For BN (P6_3/mmc), the biaxial strain in the (0001) plane is sought at which the band gap equals 4.89 eV within 0.03 eV. All runs use G0W0@PBE in VASP 6.6.1. The crystal structures had been relaxed with rVV10 before these calculations. Of all possible settings, only -2.4, -1.2, 0, +1.2 and +2.4 % are covered by calculations.

The first run, at 0 %, gives 5.16 eV.
Since one run cannot show the direction, a second is made at -1.2 % after this high value. It returns 5.29 eV.
On a straight line through the previous two results the target falls at about +2.5 %. Running at +2.4 %, the nearest setting, gives 4.90 eV.
That result meets the target of 4.89 eV within the tolerance, so no further runs are needed.